Question: at which biaxial strain in the (001) plane does the volume per atom of Hg4Se3S (P-43m) reach 28.557 Å³, within 0.030 Å³? We answer it with calculations using PET-MAD-S 1.6+D3(BJ) in UPET 0.3.1. The available settings are -2.4, -1.2, 0, +1.2 and +2.4 %. There are no runs at any other setting.

Starting point: 0 %, which gives 28.367 Å³. Current value: too low. The physics says that stretching a crystal usually gives it more volume, so the next setting is +2.4 %, and it yields 28.570 Å³. That is within the tolerance, so the search stops here. Exactly 28.557 Å³ lies at about +2.25 %, interpolated between runs.